The effective hole mass of crystals of three elements and the choice of a suitable crystal

From 12 crystals of three elements, a crystal is to be identified whose effective hole mass is 1.3 mₑ, within 0.1 mₑ. The effective hole mass is obtained one candidate at a time from r2SCAN calculations in Quantum ESPRESSO 7.5. The crystal structures had been relaxed with PBEsol before these calculations. Earlier calculations give the following values of band gap for the candidates.

| candidate | band gap (eV) |
|---|---|
| NaSrP (P-62m) | 1.76 |
| HfSiC2 (P6_3mc) | 1.22 |
| CsNaS (P4/nmm) | 3.07 |
| RbK5I6 (C2/m) | 4.61 |
| LiNbO3 (R-3) | 4.44 |
| MgAl2C2 (P-3m1) | 2.07 |
| NaIO3 (P2_13) | 4.16 |
| BaMg2P2 (P-3m1) | 1.50 |
| HfZnN2 (I4_1/amd) | 1.17 |
| Y2Mn2O7 (Fd-3m) | 1.55 |
| LiTaO3 (R-3) | 4.62 |
| KAg3Br4 (Pm-3m) | 1.31 |

Earlier results for crystals of three elements show that those with a larger band gap mostly have a larger effective hole mass. This guides the choice of candidates.

For MgAl2C2, the first candidate, the calculation gives 0.6 mₑ.

Since the value is too low, a candidate with a larger band gap is chosen, namely CsNaS (3.07 eV). The calculation gives 1.3 mₑ.

The result matches the target of 1.3 mₑ within the tolerance, so this crystal is the one looked for, found after two runs.